At which strain along [0001] under uniaxial stress does the volume per atom of GaAgO2 (R-3m) reach 12.03 Å³, within 0.01 Å³? Calculations with HSE06 in VASP 6.6.1 answer this question. For this search, the permitted settings are -0.8, 0, +0.8 and +1.6 % and no others.

Starting at 0 %, the calculation yields 12.08 Å³. So far the value is too high. Since stretching a crystal usually gives it more volume, the next setting lies on the side that corrects this, and -0.8 % gives 12.03 Å³. Since the result falls within the tolerance of the target, the search ends.